The 14 films that contain tin are searched for an ionisation energy of 8.499 eV, within 0.200 eV, by calculating one candidate at a time with r2SCAN in VASP. Before these calculations, each structure was relaxed with PBE.

Earlier calculations provide the band gap of every candidate, listed below.

```
candidate         crystal structure             film  band gap (eV)
SnSe2(001)                    Fd-3m            5.5 Å           0.86
ZnSnO3(100)                    C2/m           12.6 Å           1.14
Si3Sn(11-20)                   P3m1  6.1 Å, H-capped           2.27
Si2GeSn(11-20)                 P3m1  4.1 Å, H-capped           3.03
SnPb2SeS2(11-20)               P3m1            6.4 Å           0.64
SnF2(001)                  P4_12_12           10.6 Å           3.55
Cs2SnCl6(100)                 Fm-3m            3.8 Å           3.45
Si2GeSnC2(100)                I-4m2            3.5 Å           0.28
Rb2SnF6(11-20)                P-3m1            9.3 Å           5.74
SnPbTeS(11-20)                  R3m            8.8 Å           1.16
CdSnO3(100)                    C2/m           17.4 Å           1.13
GeSnO4(010)                  P2_1/c            9.4 Å           2.00
SnCO4(100)                      I-4            9.7 Å           2.54
GeSn(0001)                     R-3m  7.2 Å, H-capped           0.24
```

In earlier results for films that contain tin, the ionisation energy is mostly higher where the band gap is larger. Candidates are chosen accordingly.

The search starts with Cs2SnCl6(100), whose ionisation energy comes out as 7.295 eV. To bring the value up, SnF2(001) with a larger band gap (3.55 eV) is calculated next: 5.849 eV. SnF2(001) moved the result away from the target, so the band gap is not the only factor. The search continues. To bring the value up, Rb2SnF6(11-20) with a larger band gap (5.74 eV) is calculated next: 8.631 eV. The result is within the tolerance, and this crystal is the one sought.